At which pressure does the Fermi velocity of ZnPt (P4/mmm) reach 11.71 ×10⁵ m/s, within 0.01 ×10⁵ m/s? Calculations with LDA in GPAW answer this. Sampling is restricted to 0, 2.5, 5 and 7.5 GPa, with nothing in between.

At 0 GPa, the first run gives 11.55 ×10⁵ m/s. With the first run at a limit of the range and its value too low, the remaining choices all lie on one side. The run at 2.5 GPa yields 11.63 ×10⁵ m/s. Following a straight line through the last two runs leads to about 5.0 GPa. At 5 GPa, nearest to that, the result is 11.71 ×10⁵ m/s. This falls within the tolerance, so the search for 11.71 ×10⁵ m/s ends with three runs.